For 11 crystals of space group Cm that contain carbon, the density is computed candidate by candidate with PET-MAD-S 1.6 in UPET 0.3.1 until one reaches 6.1 g/cm³ within 0.2 g/cm³. For guidance, the already known mean atomic mass of the candidates is tabulated below.

| candidate | mean atomic mass (u) |
|---|---|
| Si4Ge5Sn2C | 60.41 |
| Si3SnC4 | 31.38 |
| ZrHfSi2C4 | 46.74 |
| TiNbCN | 41.70 |
| Si3GeC6 | 22.90 |
| TiTaCN | 63.71 |
| Zr2NbCN2 | 52.56 |
| Zr6HfCN6 | 58.71 |
| Si3C2 | 21.66 |
| SiGe8SnC2 | 62.65 |
| Si3PbC4 | 42.44 |

Earlier results for crystals of space group Cm that contain carbon show that a higher mean atomic mass mostly accompanies a higher density. This trend guides the choice of candidates.

For Zr2NbCN2, the first candidate, the calculated density is 6.8 g/cm³.

Since the result is too high, the next candidate has a lower mean atomic mass. ZrHfSi2C4, with 46.74 u, gives 6.1 g/cm³.

With this result, the crystal matching the target of 6.1 g/cm³ is found.